# Substitution energy screening across bismuth-doped crystals

Sought: a crystal, out of 10 bismuth-doped crystals, whose substitution energy is within 0.200 eV of 1.343 eV. Method: rev-vdW-DF2. Program: VASP. One candidate per run. Table: change in volume per atom of the candidates, from earlier calculations.

| candidate | crystal structure | defect | change in volume (%) |
|---|---|---|---|
| NbW3SeS7 | P3m1 | Bi-doped, cell of 48 atoms | 0.832 |
| TiMo3Te5Se3 | P3m1 | Bi-doped, cell of 36 atoms | 1.340 |
| GaGe2SbTe5 | P3m1 | Bi-doped, cell of 36 atoms | 0.733 |
| TiS2 | CdI2 type | Bi-doped, +1% biaxial strain in the (0001) plane, cell of 27 atoms | 1.521 |
| TaWS4 | P-6m2 | Bi-doped, cell of 24 atoms | 4.264 |
| TiMoTe2S2 | P3m1 | Bi-doped, cell of 24 atoms | 3.902 |
| SnS2 | CdI2 type | Bi-doped, cell of 27 atoms | 1.201 |
| WSeS | P-6m2 | Bi-doped, cell of 24 atoms | 5.223 |
| MnH2O2 | C2/m | Bi-doped, cell of 30 atoms | 7.668 |
| GaIn3Te2Se2 | P3m1 | Bi-doped, cell of 32 atoms | −0.346 |

For bismuth-doped crystals, earlier results indicate that the substitution energy is mostly higher when the change in volume per atom is larger. This is used to select candidates.

Starting with Bi-doped TiMoTe2S2 gives 3.833 eV. Above target, so the next choice is Bi-doped NbW3SeS7, with a smaller change in volume per atom of 0.832 %. It yields 0.991 eV. By a linear estimate, the target corresponds to a change in volume per atom of roughly 1.212 %. Of those left, Bi-doped SnS2, at 1.201 %, is the closest and yields 1.257 eV. This is within the tolerance of the target, so this crystal is the one sought.